The aim is a volume per atom of 15.97 Å³ for MnTlF3 (cubic perovskite), within 0.01 Å³, and the strain along [001] under uniaxial stress needed for it is determined by calculation (PBE, GPAW 26.7.0). Calculations can be carried out only at the following settings: 0, +0.75, +1.5 and +2.25 %.

A first run was made at 0 %, giving 15.92 Å³.

Because stretching a crystal usually gives it more volume, a value that is too low indicates on which side the next setting should lie. The run is therefore made with +0.75 %. It gives 15.97 Å³. The value is accepted, since it falls within the tolerance of the target. The search ends after two runs.